**Finding the share of Ga replaced by Al that gives Ga3In2As5 (C2) a chosen density**

Runs in GPAW 26.7.0 with PBEsol are used to find the share of Ga replaced by Al at which the density of Ga3In2As5 (C2) comes to 4.85 g/cm³, to within 0.04 g/cm³. Calculations are limited to 0, 33.3, 66.7 and 100 %.

At 33.3 %, the first calculation gives 5.15 g/cm³. The value is above the target. With only one run the direction is unclear, so 100 % is tried next, giving 4.59 g/cm³. On a linear estimate the target lies at about 69 %. The nearest setting that can be used is 66.7 %. It gives 4.87 g/cm³. This lies close enough to the target of 4.85 g/cm³, and the search stops after three runs.